Calculations with PET-OMat-S, run in UPET 0.3.1, are used here to find the pressure that brings the density of LiCuAgS2 (I-4m2) to 5.191 g/cm³ within 0.030 g/cm³. The calculations can only be run at a fixed set of settings: 0, 2, 4 and 8 GPa.

A first calculation is made at 0 GPa. It returns 4.862 g/cm³. The result so far is too low, and physics points the way: pressure raises the density. Moving accordingly to 2 GPa gives 5.032 g/cm³. Going by a straight line through the last two runs, the target should be near 3.9 GPa. The nearest setting, 4 GPa, produces 5.179 g/cm³. This lands close enough to the target of 5.191 g/cm³, and the search stops there.